# Searching crystals of space group Immm for a target Fermi velocity

The search asks which of 10 crystals of space group Immm has a Fermi velocity of 5.89 ×10⁵ m/s, within 0.08 ×10⁵ m/s. The Fermi velocity is calculated with PBE in CP2K, one candidate at a time. The table below shows the volume per atom of every candidate, as known from earlier calculations.

```
candidate,volume per atom (Å³)
Pt2Mo,15.486
NbPt2,16.186
HfTaSi2,16.725
ZrWGe2,17.696
ZrTaSi2,17.009
HfSi2,16.088
AlW3,15.709
VPt2,14.753
TiTaSi2,15.224
InAgBi2,29.065
```

The choice of candidates followed a trend seen in earlier results for crystals of space group Immm, where a larger volume per atom mostly comes with a higher Fermi velocity.

A first calculation, for HfTaSi2, returns 6.48 ×10⁵ m/s.

The result is too high. A crystal with a smaller volume per atom is chosen next, namely VPt2, with 14.753 Å³, and the calculation gives 4.51 ×10⁵ m/s.

Drawing a straight line through the two most recent results places the target near a volume per atom of 16.134 Å³. The nearest remaining candidate is HfSi2 (16.088 Å³), which yields 5.84 ×10⁵ m/s.

That result matches the target of 5.89 ×10⁵ m/s, so this crystal is the one that was sought.